We look for a surface energy of 0.320 J/m², within 0.040 J/m², among 14 films that contain calcium. Each candidate is calculated separately. The method is r2SCAN, the unnamed program. Below is the mean nearest-neighbour distance of each candidate, as found in earlier calculations.

| candidate | crystal structure | film | mean nearest-neighbour distance (Å) |
|---|---|---|---|
| BaCa5(010) | C2/m | 12.0 Å | 3.959 |
| CaSb2O6(11-20) | P-31m | 5.3 Å | 1.951 |
| CaGaPt(010) | Pnma | 6.6 Å | 2.652 |
| CaCuP(11-20) | P6_3/mmc | 4.0 Å | 2.402 |
| Ca2BrCl3(11-20) | P-6m2 | 7.1 Å | 2.659 |
| CaMg2(10-10) | P6_3/mmc | 5.4 Å | 3.182 |
| Sr2Ca2BiSbO(100) | I4mm | 11.9 Å | 2.744 |
| CaMgGe(110) | half-Heusler | 19.2 Å | 2.869 |
| CaF2(311) | fluorite | 11.4 Å | 2.238 |
| SrCaTe2(110) | P4/mmm | 16.2 Å | 3.225 |
| CaBr2(001) | rutile | 6.6 Å | 2.799 |
| CaO2(010) | C2/c | 8.9 Å | 1.762 |
| CaCu2O3(100) | Pmmn | 4.1 Å | 1.902 |
| CaGa2(10-10) | P6_3/mmc | 3.8 Å | 2.639 |

Earlier results hold a useful hint for films that contain calcium. Those with a larger mean nearest-neighbour distance tend to have a lower surface energy. So the mean nearest-neighbour distance guides the search. Our first choice is CaMgGe(110). The calculated surface energy is 0.789 J/m². Too high. We need a larger mean nearest-neighbour distance, so we take SrCaTe2(110) (3.225 Å). It gives 0.329 J/m². So this is the crystal we were looking for.